Selecting among crystals that contain antimony by effective electron mass

Calculations with GPAW at the PBE level are applied to 10 crystals that contain antimony, one at a time, to find a crystal whose effective electron mass is 0.5 mₑ within 0.1 mₑ. All crystals were first relaxed at the PBEsol level, and these structures were then used throughout.

For each of the candidates, the band gap has already been calculated in earlier work, and these values are collected in the table below.

| candidate | band gap (eV) |
|---|---|
| BSbO4 (I4_1/amd) | 1.7 |
| Bi3SbTe3S3 (Cm) | 0.7 |
| Ga6SbAs2P3 (Cm) | 0.4 |
| AlBSbP (P3m1) | 0.7 |
| AlSbP2 (Cm) | 0.4 |
| Al2In3SbP4 (Cm) | 0.8 |
| Al3InSbAs3 (Cm) | 0.7 |
| KBeSb (P6_3/mmc) | 1.1 |
| AlGa2SbAs2 (Pmn2_1) | 0.6 |
| PbSb2O6 (P-31m) | 2.0 |

Earlier results for crystals that contain antimony show that those with a larger band gap mostly have a larger effective electron mass, and this trend guided the choice of candidates.

The first candidate is Bi3SbTe3S3, whose effective electron mass comes out as 0.2 mₑ. The value lies below the target, which points to a candidate whose band gap is larger. For BSbO4, with 1.7 eV, the result is 0.3 mₑ. Since the target is undershot, the next candidate is PbSb2O6, whose band gap is larger at 2.0 eV, and it returns 0.4 mₑ. This value matches the target of 0.5 mₑ within the tolerance, so this crystal is the one sought.